Target: a minimum direct gap of 1.538 eV for TiCl2F2 (Cmmm), within 0.004 eV. Setting to vary: biaxial strain in the (010) plane. Each value is calculated with r2SCAN+D3(BJ) in GPAW 26.7.0. The available settings are -1, -0.5, 0, +0.5 and +1 %. No other values can be run.

We start at 0 %. The result is 1.580 eV.

This is too high. One run does not show which way to go. So a second run is made at +0.5 %. It gives 1.600 eV.

Draw a straight line through the last two points. It hits the target near -1.05 %. The next run is at -1 % and gives 1.537 eV.

This is within the tolerance. The search ends after three runs.